### A target minimum direct gap among crystals of four elements

Target: a minimum direct gap of 3.59 eV, within 0.10 eV, among 12 crystals of four elements. Candidates were calculated one by one with PBEsol in VASP. The table gives the volume per atom of each candidate, taken from earlier calculations.

<table>
<tr><th>candidate</th><th>structure</th><th>volume per atom (Å³)</th></tr>
<tr><td>Li2MgZnH6</td><td>Fm-3m</td><td>9.6</td></tr>
<tr><td>Al4GaInP6</td><td>P3m1</td><td>21.2</td></tr>
<tr><td>ScAl3Cd2O8</td><td>R-3m</td><td>11.1</td></tr>
<tr><td>CsTlP2S6</td><td>Imm2</td><td>26.8</td></tr>
<tr><td>CaTi2SnO6</td><td>Pmm2</td><td>12.9</td></tr>
<tr><td>NaMgVO4</td><td>Cmcm</td><td>11.9</td></tr>
<tr><td>LaYAl2Se6</td><td>R32</td><td>22.8</td></tr>
<tr><td>Li6PClO5</td><td>F-43m</td><td>10.7</td></tr>
<tr><td>Ca2YInSe5</td><td>Cmc2_1</td><td>25.1</td></tr>
<tr><td>ScGaB2N4</td><td>P-42m</td><td>8.9</td></tr>
<tr><td>Hg3Pb2Te4Se</td><td>Imm2</td><td>34.9</td></tr>
<tr><td>Ga8SbAs6P</td><td>Pmm2</td><td>23.0</td></tr>
</table>

For crystals of four elements, earlier results show that a larger volume per atom mostly goes with a smaller minimum direct gap. The choice of candidate follows this. The first candidate is Ca2YInSe5, with a minimum direct gap of 1.33 eV. Too low. A smaller volume per atom should help, so NaMgVO4 (11.9 Å³) comes next, giving 3.64 eV. That identifies the crystal sought, and no further candidates are needed.